The biaxial strain in the (001) plane at which Sr3NbRu2O9 (Cmmm) attains a strain normal to the plane of 1.32 %, within 0.20 %, is sought through calculations with MACE-MPA-0 in MACE. Results are available solely for -2, -1, +1 and +2 %.

A first calculation at -1 % yields 0.91 %. With the current value too low, the search moves to -2 %, because a crystal that is stretched in a plane usually gets thinner across it. This setting gives 1.87 %. The target of 1.32 % lies between the results for the adjacent settings -2 % and -1 %, neither of which is within the tolerance. The search therefore ends without a match. The nearest result, 0.91 %, belongs to -1 %, and linear interpolation places the target at about -1.4 %.